Selecting among point defects in crystals that contain silicon by defect formation energy

The aim is a crystal among 12 point defects in crystals that contain silicon whose defect formation energy is 1.29 eV, within 0.10 eV. The defect formation energy is obtained with PBEsol in VASP for one candidate after another.

Below is the outward shift of the neighbours of each candidate, taken from earlier calculations.

```json
[
  {"candidate": "SiSn", "crystal structure": "R3m", "defect": "Si-on-Sn antisite (site 3 of 5), cell of 30 atoms", "mean outward shift of neighbours (Å)": -0.18},
  {"candidate": "Si7Sn2C", "crystal structure": "Cm", "defect": "C-on-Sn antisite (site 1 of 2), cell of 30 atoms", "mean outward shift of neighbours (Å)": -0.53},
  {"candidate": "ZrPtSi2", "crystal structure": "Pmc2_1", "defect": "Pt vacancy, cell of 31 atoms", "mean outward shift of neighbours (Å)": -0.05},
  {"candidate": "Ti5AlSiC3", "crystal structure": "R3m", "defect": "C vacancy (site 1 of 3), cell of 39 atoms", "mean outward shift of neighbours (Å)": 0.06},
  {"candidate": "Co3NiSi8", "crystal structure": "Pm-3m", "defect": "Si vacancy, cell of 23 atoms", "mean outward shift of neighbours (Å)": 0.00},
  {"candidate": "Si5GeN8", "crystal structure": "F-43m", "defect": "Ge-on-Si antisite (6-fold site), cell of 28 atoms", "mean outward shift of neighbours (Å)": 0.06},
  {"candidate": "WMo2Si6", "crystal structure": "C222", "defect": "W vacancy, cell of 35 atoms", "mean outward shift of neighbours (Å)": -0.08},
  {"candidate": "Si2GeN4", "crystal structure": "R3m", "defect": "Ge-on-Si antisite (6-fold site), cell of 28 atoms", "mean outward shift of neighbours (Å)": 0.06},
  {"candidate": "Y3SiF5", "crystal structure": "P-62m", "defect": "Y vacancy, cell of 26 atoms", "mean outward shift of neighbours (Å)": 0.90},
  {"candidate": "Si5Ge", "crystal structure": "Cm", "defect": "Ge-on-Si antisite (site 5 of 10), cell of 36 atoms", "mean outward shift of neighbours (Å)": 0.03},
  {"candidate": "PdPtSi", "crystal structure": "Amm2", "defect": "Pt vacancy (4-fold site), cell of 26 atoms", "mean outward shift of neighbours (Å)": -0.07},
  {"candidate": "Si3Sn2", "crystal structure": "R3m", "defect": "Si vacancy (site 1 of 6), cell of 29 atoms", "mean outward shift of neighbours (Å)": -0.45}
]
```

Among point defects in crystals that contain silicon, a larger outward shift of the neighbours has mostly gone with a higher defect formation energy in earlier results. The search uses this to pick the next candidate.

1. The Pt vacancy in ZrPtSi2 comes first and gives a defect formation energy of 2.47 eV.
2. The target lies below this value, so the Si vacancy in Si3Sn2, at a smaller outward shift of the neighbours of -0.45 Å, is calculated next: -0.68 eV.
3. Linear estimation places the target at an outward shift of the neighbours near -0.20 Å. Among the candidates left, the Si-on-Sn antisite in SiSn lies nearest, at -0.18 Å, and its result is 0.08 eV.
4. Since the value is below the target, the Pt vacancy in PdPtSi is chosen for its larger outward shift of the neighbours of -0.07 Å. Its result is 1.29 eV.

This is the crystal sought. The search took four runs.